# Locating the strain along [010] under uniaxial stress at which Si5Ge6Sn (C2) reaches a set volume per atom

Question: at which strain along [010] under uniaxial stress does the volume per atom of Si5Ge6Sn (C2) reach 22.669 Å³, within 0.020 Å³? We answer it with calculations using AM05 in VASP. The available settings are 0, +1, +2 and +3 %. There are no runs at any other setting.

The first run is at 0 % and gives 22.560 Å³. We know that stretching a crystal usually gives it more volume. With the current value too low, that points to +2 %, and the run there gives 22.767 Å³. On a straight line through the last two results, the target sits at about +1.1 %. At +1 %, the nearest setting, we get 22.662 Å³. This lies within the tolerance of the target, and the search is done.